## Finding the biaxial strain in its plane that gives CrClO (single layer) a target ionisation energy

The target here is an ionisation energy of 5.603 eV for CrClO (single layer), accepted within 0.010 eV. Runs at different values of the biaxial strain in its plane are calculated with PBEsol in VASP until one meets it. Runs are available only at the following settings: 0, +0.8, +1.6 and +2.4 %.

At 0 %, the first calculation gives 5.528 eV. The first run used the setting at one end of the available range, and its result was too low. Only settings on one side of it remain, so the next run uses +1.6 %, which gives 5.670 eV. The last two results define a straight line that reaches the target at about +0.85 %. Since the closest setting available is +0.8 %, the next run uses it and gives 5.600 eV. That is close enough to the target of 5.603 eV, and the search stops after three runs.